Among 8 films with (11-20) faces that contain nitrogen, we look for one whose electron affinity comes to 4.59 eV, allowing 0.10 eV. The electron affinity is obtained with r2SCAN+rVV10 in VASP, candidate by candidate. The structures used here are those obtained from a preceding relaxation with PBEsol.

The table that follows lists the band gap of each candidate, taken from earlier calculations.

| candidate | crystal structure | film | band gap (eV) |
|---|---|---|---|
| ScAlN2(11-20) | P3m1 | 10.0 Å | 2.56 |
| Al2B3SbN6(11-20) | – | 9 Å, Sb at the surface | 3.41 |
| GaInN2(11-20) | P3m1 | 10.1 Å | 1.01 |
| Ga2AsN(11-20) | P3m1 | 5.4 Å | 0.80 |
| MgSnN2(11-20) | R3m | 6.8 Å | 0.67 |
| Ga4SbAsN2(11-20) | – | 7 Å, Sb at the surface | 0.76 |
| Ga2In2AsP2N(11-20) | – | 8 Å, N at the surface | 1.30 |
| GaAlN2(11-20) | R3m | 9.4 Å | 2.45 |

Previous results for films with (11-20) faces that contain nitrogen indicate that a larger band gap mostly comes with a smaller electron affinity. Candidates are chosen with this in mind. Calculated first, ScAlN2(11-20) has an electron affinity of 1.90 eV. Since the value falls short of the target, the search moves to Ga4SbAsN2(11-20), whose band gap of 0.76 eV is smaller. Its result is 4.14 eV. This is too low, so a crystal with a smaller band gap comes next: MgSnN2(11-20), with 0.67 eV. It gives 4.64 eV. That matches the target of 4.59 eV within the tolerance, so this is the crystal that was looked for.